Strain along a shortest lattice vector under uniaxial stress needed for the target mean nearest-neighbour distance of WMoS4 (single layer)

At which strain along a shortest lattice vector under uniaxial stress does the mean nearest-neighbour distance of WMoS4 (single layer) come to 2.3856 Å, within 0.0002 Å? We answer this with Stillinger-Weber calculations in LAMMPS. At present, runs can be done only at -1.5, -0.75, 0, +0.75 and +1.5 %.

The first result, at +1.5 %, is 2.3863 Å. So far the result is too high, and stretching a crystal usually moves its atoms apart. The search therefore moves to 0 %, giving 2.3838 Å. A straight line through the last two results meets the target at about +1.08 %, so we run at the nearest available setting, +0.75 %, and get 2.3857 Å. The result meets the target of 2.3856 Å within tolerance, and the search is complete.